To find a maximum atomic spin moment of 2.923 μB, within 0.100 μB, among 13 crystals that contain manganese, I ran LDA calculations in GPAW for one candidate after another.

The volume per atom of each candidate is known from earlier calculations and is listed below.

| candidate | volume per atom (Å³) |
|---|---|
| TaMnGe4 (C2/m) | 14.336 |
| MnPd (CsCl type) | 13.937 |
| MnGaCo2 (Heusler) | 10.915 |
| MnCo2Si (Heusler) | 10.508 |
| MnPtSb (half-Heusler) | 18.734 |
| MnCo (CsCl type) | 10.723 |
| Mn2Co4SnSb (R-3m) | 12.511 |
| MnZn3Be3Co (P-4m2) | 10.206 |
| MnZnTe2 (Pnnm) | 20.201 |
| Mn3GaN (Pm-3m) | 10.088 |
| LaMn2BiSb (P3m1) | 24.352 |
| RbMnF3 (cubic perovskite) | 14.175 |
| MnCrGe2 (Heusler) | 12.256 |

Among crystals that contain manganese, a larger volume per atom has generally gone together with a larger maximum atomic spin moment in earlier results. The selection here is guided accordingly.

1. Starting with Mn3GaN, the result is 0.889 μB.
2. Since the result is below the target, I chose a crystal with a larger volume per atom, namely MnPtSb (18.734 Å³), which gave 3.608 μB.
3. That is too high, so the next candidate should have a smaller volume per atom: TaMnGe4, at 14.336 Å³. It gave 0.993 μB.

After three runs, the search has not found a suitable crystal. The results and the guiding rule place the wanted volume per atom between 14.336 Å³ and 18.734 Å³, yet no candidate left to try lies in that interval. The nearest value came from MnPtSb, with 3.608 μB.